## Setting the strain normal to the plane of Hf2TiNbN4 (R3m) by varying the biaxial strain in the (0001) plane

For Hf2TiNbN4 (R3m), the biaxial strain in the (0001) plane giving a strain normal to the plane of 1.832 % (within 0.200 %) is determined by a series of PBEsol runs in VASP. Calculations are available for -2, -1, +1 and +2 % only.

At +1 %, the first run yields -0.943 %. So far the value is too low. -1 % is tried next, since a crystal that is stretched in a plane usually gets thinner across it. It gives 0.904 %. Linear estimation from the last two results gives about -2.0 %. At -2 %, the nearest setting available, 1.818 % is obtained. The target of 1.832 % is met within the tolerance, and the search is stopped.